Search over strain along [100] under uniaxial stress for the target density of Ba2RuSnO6 (P4/mmm)

We looked for the strain along [100] under uniaxial stress at which the density of Ba2RuSnO6 (P4/mmm) comes to 6.799 g/cm³, allowing a tolerance of 0.008 g/cm³. Each run used PBE in CP2K 2026.2. Calculations are available only at the following settings: -2, -1, 0, +1 and +2 %.

The first run, at 0 %, gives 6.822 g/cm³. The value so far is too high. Since stretching a crystal usually lowers its density, the next setting to try is +2 %, which gives 6.746 g/cm³. A straight-line estimate through the last two runs lands at about +0.6 %. Since +1 % is the nearest available setting, that was run next, giving 6.784 g/cm³. Neither 0 % nor +1 % gives a result within the tolerance, although these two neighbours enclose the target of 6.799 g/cm³. A straight line between their results reaches the target near +0.6 %. The best available setting is +1 %, which gives 6.784 g/cm³.